### Target volume per atom for Co2Ni2Si3Ge (Pm), varying the biaxial strain in the (001) plane

Goal: find the biaxial strain in the (001) plane at which the volume per atom of Co2Ni2Si3Ge (Pm) reaches 12.867 Å³, within 0.010 Å³. Calculations with vdW-DF in SIESTA answer this. Calculations are available at -1.5, -1, -0.5 and 0 % and at no other settings.

Run one is at 0 % and gives 13.098 Å³.

Stretching a crystal usually gives it more volume. With the current value too high, that points to -0.5 %, which gives 13.022 Å³.

By a straight line through the last two points, the target lies at about -1.52 %. The run at -1.5 %, the closest setting available, gives 12.873 Å³.

Target reached within the tolerance after three runs, so no further runs are needed.